# Searching crystals of space group P-42m for a target band gap

The aim was to identify which of 10 crystals of space group P-42m had a band gap of 1.77 eV within 0.08 eV. Candidates were calculated one after the other with PBEsol in VASP. Prior calculations supplied the mean nearest-neighbour distance for the candidates, which is tabulated as follows.

| candidate | mean nearest-neighbour distance (Å) |
|---|---|
| AlGa2BN4 | 1.741 |
| ZrHf2TiO8 | 1.989 |
| TaNbCu6Se8 | 2.432 |
| Y2ScAlN4 | 2.051 |
| Al2InBN4 | 1.771 |
| TaNbCu6Te8 | 2.586 |
| ScGa2InN4 | 2.007 |
| TaNbCu6S8 | 2.316 |
| ScAlB2N4 | 1.732 |
| In4SbAsP2 | 2.611 |

Previous results on crystals of space group P-42m showed the mean nearest-neighbour distance and the band gap mostly moving in opposite directions, those with a larger mean nearest-neighbour distance having a smaller band gap. This guided the search.

The calculation for TaNbCu6Se8, the first candidate, yielded 1.41 eV. To raise the result, we selected TaNbCu6S8, whose mean nearest-neighbour distance of 2.316 Å was smaller, and obtained 1.74 eV. This crystal was accordingly the one sought, and no further candidates were examined after two runs.